### Setting the density of WMo3Se3S5 (P3m1) through the choice of biaxial strain in the (0001) plane

The aim is the biaxial strain in the (0001) plane that brings the density of WMo3Se3S5 (P3m1) to 6.745 g/cm³, within 0.020 g/cm³. Calculations with PBE+D3(BJ) in VASP 6.6.1 answer this. The accessible settings are limited to -1.6, -0.8, 0, +0.8 and +1.6 %.

A first run at 0 % gives 6.619 g/cm³. The result is too low. It is known that stretching a crystal usually lowers its density, which points to −1.6 %. The run at −1.6 % gives 6.796 g/cm³. A linear estimate from the last two runs puts the target at about −1.14 %. The nearest setting available is −0.8 %, which gives 6.706 g/cm³. The target of 6.745 g/cm³ falls between the results for −1.6 % and −0.8 %, two adjacent settings, and no available setting reaches it within tolerance. The closest run is −0.8 %, giving 6.706 g/cm³. Straight-line interpolation puts the target at roughly −1.15 %.